Isotropic strain needed to reach a target pressure for BeS (zinc blende)

For BeS (zinc blende), runs with PBE in the unnamed plane-wave code search for the isotropic strain that brings the pressure to 5.5 GPa, within 1.0 GPa. At settings other than -2.31, -0.66, +1.41 and +2.97 %, no runs can be done.

At -2.31 %, the first run gives 7.5 GPa.

It is known that compressing the lattice raises the pressure. With the current value too high, that points to +1.41 %, and the run there gives -3.6 GPa.

With the target between the values at -2.31 % and +1.41 %, the next run at -0.66 % gives 1.9 GPa.

No setting meets the tolerance. The neighbouring settings -2.31 % and -0.66 % bracket the target of 5.5 GPa, but neither result lies close enough. Closest is -2.31 %, at 7.5 GPa. A straight line between the two results reaches the target at about -1.7 %.